The task is to find, among 10 crystals that contain magnesium, a crystal with an effective hole mass of 0.61 mₑ, to within 0.01 mₑ, calculating one candidate at a time with r2SCAN in VASP 6.6.1. The starting point is a set of structures relaxed with PBEsol, a different method from the one behind these results. Here is the minimum direct gap for each candidate, taken from earlier calculations:

| candidate | structure | minimum direct gap (eV) |
|---|---|---|
| NaLaMg4P4 | P2/m | 1.3 |
| Mg4GeBr4 | P-43m | 1.1 |
| MgHg2S3 | I-4m2 | 0.9 |
| MgCd4O5 | I-4m2 | 0.5 |
| Mg5TeS4 | I-4m2 | 2.5 |
| Mg3Te2Se | P-3m1 | 2.0 |
| MgZn2CdO4 | Amm2 | 1.1 |
| NaLaMg4Sb4 | P2/m | 0.8 |
| Mg3ZnSe4 | R-3m | 1.8 |
| NaMgHBr2 | Pmmm | 4.7 |

Among earlier results for crystals that contain magnesium, those with a larger minimum direct gap mostly have a larger effective hole mass, so that is what guides the choice here. First up is NaMgHBr2, which gives 1.21 mₑ. The result is too high, so a crystal with a smaller minimum direct gap comes next: Mg3Te2Se, with a minimum direct gap of 2.0 eV. It gives 0.37 mₑ. A straight line through the last two results puts the target at a minimum direct gap of about 2.8 eV. Among the candidates left, Mg5TeS4 comes nearest with 2.5 eV, and it gives 0.63 mₑ. So here is where the search ends up. Going by the results so far and the rule we used to steer it, the crystal we want should have its minimum direct gap somewhere between 2.0 eV and 2.5 eV, but none of the untried candidates falls in that window. After three runs, the closest we got was the value of Mg5TeS4, at 0.63 mₑ.